Matching a required defect formation energy within point defects in crystals that contain silicon

This section searches 8 point defects in crystals that contain silicon for a defect formation energy of 3.358 eV ± 0.100 eV. Calculations use r2SCAN in the unnamed plane-wave code, one candidate at a time. The table lists the maximum shift of a host atom of every candidate, taken from earlier calculations.

| candidate | crystal structure | defect | max. shift of a host atom (Å) |
|---|---|---|---|
| SiGeO4 | I4_1md | O vacancy (next to 2 Ge and 1 Si), cell of 47 atoms | 0.47 |
| ZrSi3Ge2N8 | Cc | Si-on-Ge antisite (site 1 of 2), cell of 28 atoms | 0.10 |
| SiGe2Sn | P3m1 | Ge-on-Si antisite (next to 1 Ge and 3 Si), cell of 32 atoms | 0.04 |
| VSiC2 | P3m1 | C vacancy (site 1 of 6), cell of 47 atoms | 0.20 |
| TiSi2 | Cmcm | Si vacancy (8-fold site), cell of 29 atoms | 0.09 |
| BaPtSi3 | I4mm | Pt vacancy, cell of 24 atoms | 0.38 |
| Ti3PtSi4 | Pm | Pt vacancy, cell of 31 atoms | 0.56 |
| ThLaPt4Si4 | Cmmm | Pt-on-Si antisite (site 2 of 2), cell of 30 atoms | 0.24 |

Among point defects in crystals that contain silicon, a larger maximum shift of a host atom has mostly gone with a higher defect formation energy in earlier results, and the search uses this. Candidate 1: the Si-on-Ge antisite in ZrSi3Ge2N8, result -2.241 eV. The value is too low. The O vacancy in SiGeO4, whose maximum shift of a host atom is larger at 0.47 Å, is calculated next and gives 5.396 eV. A straight line through the last two results puts the target at a maximum shift of a host atom of about 0.37 Å. Of the candidates left, the Pt vacancy in BaPtSi3 comes nearest, at 0.38 Å, and it gives 3.358 eV. The crystal sought has been found, after three runs.